This section determines, by MACE-MPA-0 calculations in MACE, the pressure that brings the lattice parameter c of BaSc2TiO6 (R32) to 14.35 Å with a tolerance of 0.03 Å. Runs may be carried out at 0, 2.5, 5 and 10 GPa, and at no other settings.

Run one is made at 0 GPa and gives 14.67 Å.

It is known that pressure usually shortens the lattice parameters. With the present value too high, the search therefore moves to 5 GPa, which returns 14.34 Å. This is within tolerance of the target, so the search ends here.